Problem: at which biaxial strain in the (010) plane does the density of TiNiPt2Si4 (Pm) reach 8.53 g/cm³, to within 0.01 g/cm³? We answer this with PBE calculations in VASP 6.6.1. Keep in mind that calculations are available only at 0, +0.8, +1.6 and +2.4 %, so the answer has to be one of these settings.

At +1.6 %, the first calculation yields 8.45 g/cm³.

So far the result is too low. Recall that stretching a crystal usually lowers its density. Following that, we try +0.8 % next and obtain 8.49 g/cm³.

A straight line through the last two runs reaches the target at about 0.00 %. The nearest available setting is 0 %, which gives 8.53 g/cm³.

That is within the tolerance, which ends the search after three runs.